Among 9 crystals with the half-Heusler structure, which one reaches a maximum zone-centre phonon frequency without LO shift of 397.1 cm⁻¹, within 3.0 cm⁻¹? Candidates are calculated one by one with AM05 in VASP 6.6.1. The table lists the known mean atomic mass for each candidate.

| candidate | mean atomic mass (u) |
|---|---|
| MgInSb | 87 |
| MnPtSb | 124 |
| MgAuSb | 114 |
| HfPdGe | 119 |
| ZrPdGe | 90 |
| MgCuSb | 70 |
| TiPdGe | 76 |
| YPtSb | 135 |
| LiMgSb | 51 |

To pick the next candidate, it helps that earlier results for crystals with the half-Heusler structure show the maximum zone-centre phonon frequency without LO shift mostly falling as the mean atomic mass rises: a higher mean atomic mass tends to mean a lower maximum zone-centre phonon frequency without LO shift.

1. Starting with MgInSb, the result is 146.1 cm⁻¹.
2. With the last result too low, LiMgSb follows (mean atomic mass 51 u, which is lower), and it gives 397.9 cm⁻¹.

With that, the search is over, since this crystal meets the target within tolerance.